Which of 12 films with (010) faces that contain oxygen has an ionisation energy of 9.73 eV, within 0.10 eV? We answer this by calculating the ionisation energy of one candidate after another with HSE06@PBE in GPAW. All structures used here were relaxed beforehand with PBEsol.

Earlier calculations give the band gap for every candidate, as listed in the following table.

```
candidate,crystal structure,film,band gap (eV)
Hf2In2O7(010),C2/m,13.5 Å,4.269
Na2ZnGeO4(010),C222_1,7.7 Å,3.926
SiGeN2O(010),Cc,5.6 Å,3.425
Ge2PNO(010),Cc,9.3 Å,2.132
HfO2(010),P2_1/c,10.3 Å,3.284
SnSiO4(010),P2_1/c,9.1 Å,3.733
SiO2(010),Cc,13.1 Å,3.568
SiGeO4(010),Pmn2_1,8.7 Å,5.086
YTaO4(010),P2/c,16.3 Å,6.045
ZrHfO4(010),P2_1/m,5.2 Å,4.673
Cd2SnO4(010),Pbam,14.9 Å,1.896
TaNbO5(010),P2_1/m,3.8 Å,4.669
```

Earlier results for films with (010) faces that contain oxygen show that those with a larger band gap mostly have a higher ionisation energy. This guides the choice of candidates.

We start with SiO2(010), which gives 7.86 eV. The value is too low. We therefore turn to SiGeO4(010), whose band gap is larger at 5.086 eV, and obtain 9.79 eV. The search is thus complete after two runs, with this crystal as the result.